**The biaxial strain in the (001) plane at which Cd2SeS (P-4m2) attains a chosen mean nearest-neighbour distance**

For Cd2SeS (P-4m2), we searched for the biaxial strain in the (001) plane that brings the mean nearest-neighbour distance to 2.604 Å, allowing a deviation of 0.001 Å, using PBE as implemented in CP2K. Runs are available at -0.75, 0, +0.75 and +1.5 % and at no other settings.

Beginning at +0.75 %, we find 2.613 Å. The value so far is too high. Since stretching a crystal usually moves its atoms apart, the next run moved to 0 %, which gave 2.608 Å. The linear estimate based on the last two runs is about -0.60 %. Running at -0.75 %, the nearest setting on offer, gives 2.604 Å. That result lies within the tolerance, and no further runs were needed. The search took three runs in total.